**Pressure needed for a given volume per atom in MgNiBi (half-Heusler)**

At what pressure is the volume per atom of MgNiBi (half-Heusler) equal to 19.83 Å³, within 0.04 Å³? r2SCAN calculations in VASP give the answer. The available settings are 0, 1, 2 and 3 GPa, and no others can be run.

First run: 1 GPa, result 19.60 Å³.

So far the result is too low. Because pressure lowers the volume per atom, the search moves to 0 GPa, which gives 19.85 Å³.

This is within the tolerance of the target, so the search ends.